Exercise: the density of NbCoCu (Imma) as a function of the strain along [001] under uniaxial stress

For NbCoCu (Imma), we look for the strain along [001] under uniaxial stress at which the density comes to 9.379 g/cm³, allowing a deviation of 0.004 g/cm³. Each run uses PBEsol in the unnamed code. Calculations are available only at the following settings: -2.4, -1.2, 0 and +1.2 %.

A first calculation at +1.2 % returns 9.317 g/cm³. Physics tells us that stretching a crystal usually lowers its density. With the current value too low, the search moves to 0 %, which gives 9.348 g/cm³.

Drawing a straight line through the last two points gives an estimate of about -1.2 %. We run the nearest setting, -1.2 %, and get 9.378 g/cm³. This is within the tolerance, so the search ends.